### Finding the share of Pt replaced by Au that gives Pt (fcc) a target shear modulus

Which share of Pt replaced by Au brings the shear modulus of Pt (fcc) to 42.3 GPa, give or take 2.0 GPa? The answer comes from PBEsol calculations in Quantum ESPRESSO. At present, the runs are limited to 0, 25, 50, 75 and 100 %.

The first run, at 100 %, gives 24.5 GPa. With the first run at an extreme setting and a result below the target, there is no room to go further out. The search continues with 75 % and obtains 26.6 GPa.

Since the direction was right but the step too small, 25 % comes next, with 65.0 GPa. A linear estimate from the previous two runs gives about 55 %. Next comes 50 %, the nearest available setting, with 42.6 GPa. That result is close enough to 42.3 GPa, and the search stops after four runs.

Each run mentioned so far is given below, in order of execution.

| share replaced (%) | shear modulus (GPa) |
|---|---|
| 100 | 24.5 |
| 75 | 26.6 |
| 25 | 65.0 |
| 50 | 42.6 |